Biaxial strain in the (001) plane required for a given minimum optical phonon frequency of Ba2HfSe2S2 (I4/mmm)

This memo describes a search for the biaxial strain in the (001) plane at which Ba2HfSe2S2 (I4/mmm) has a minimum optical phonon frequency of 59.6 cm⁻¹, with a tolerance of 0.7 cm⁻¹. The calculations use HSE06 in the unnamed plane-wave code. Calculations are available only at the following settings: -1.2, 0, +1.2 and +2.4 %.

A first calculation at 0 % yields 57.5 cm⁻¹. Since the result falls short of the target and the direction is not yet known, a further run is made at +1.2 %, giving 54.4 cm⁻¹. The linear estimate based on the last two runs is approximately −0.8 %. The closest setting that can be used is −1.2 %, and it yields 59.8 cm⁻¹. This is within the tolerance of the target, and the search ends.

The runs described above are listed below in the order in which they were made.

```
strain (%)	min. optical phonon at Γ (cm⁻¹)
0	57.5
1.2	54.4
-1.2	59.8
```